For 8 crystals of space group I4/mcm, the question is which one has a shear modulus of 21.2 GPa within 2.0 GPa. Runs use MACE-MPA-0 with MACE, one crystal at a time.

The following values of mean nearest-neighbour distance come from earlier calculations on the candidates.

```
candidate,mean nearest-neighbour distance (Å)
Ba4NaBi3O,2.916
Th2InH4,2.261
BaCu2B2O6,1.618
Ba2Mg,3.803
Ba3GaO5,2.264
KInS2,2.741
Th2GaH4,2.250
Th2AlH4,2.235
```

Among crystals of space group I4/mcm, a larger mean nearest-neighbour distance has mostly gone with a lower shear modulus in earlier results. The choice of the next candidate relies on this, within crystals of space group I4/mcm only.

The first candidate is Ba4NaBi3O, with a shear modulus of 14.7 GPa.

This is too low, so a crystal with a smaller mean nearest-neighbour distance is next: KInS2, with 2.741 Å. It gives 13.8 GPa.

The result for KInS2 moved away from the target, against the rule of thumb, so the mean nearest-neighbour distance is not all that counts. The search continues. The next candidate, Ba3GaO5, has a smaller mean nearest-neighbour distance of 2.264 Å and gives 20.5 GPa.

This crystal is the one sought, and the search ends after three runs.